Which of the crystals of space group R-3m has the formation energy we want

Among 10 crystals of space group R-3m, is there one whose formation energy comes to -0.698 eV/atom, within 0.060 eV/atom? The formation energy of each candidate is worked out in turn, using PBE in ABINIT. For every candidate, the mean atomic mass is known in advance:

| candidate | mean atomic mass (u) |
|---|---|
| HfPbH6 | 49.0 |
| MgPb3Se4 | 120.2 |
| CaMgS2 | 32.1 |
| TiMo2B6 | 33.8 |
| SrMgS2 | 44.0 |
| Li4PdPtF12 | 31.0 |
| BaMgS2 | 56.4 |
| Sn2SeS | 87.1 |
| BaAu4Bi2 | 191.9 |
| TiPt | 121.5 |

Previous results for crystals of space group R-3m suggest a useful rule: where the mean atomic mass is higher, the formation energy is mostly higher too. The search makes use of this.

For CaMgS2, the first crystal calculated, the formation energy is -1.781 eV/atom. That is too low, so the next candidate should have a higher mean atomic mass: MgPb3Se4, with 120.2 u. It gives -0.711 eV/atom. This is the crystal being sought, so the search ends here.